The question was at which biaxial strain in the (001) plane the minimum direct gap of HfSnO4 (Cmmm) reached 1.87 eV, within 0.01 eV. We answered it with PBE calculations in CP2K. The answer had to come from runs at -1, -0.5, 0, +0.5 and +1 %. Those were the only settings allowed.

The search began at +0.5 %, which gave 1.92 eV.

The value lay above the target. One run could not tell us which way to move. At +1 %, we got 1.88 eV. That met the tolerance. The search was over after two runs.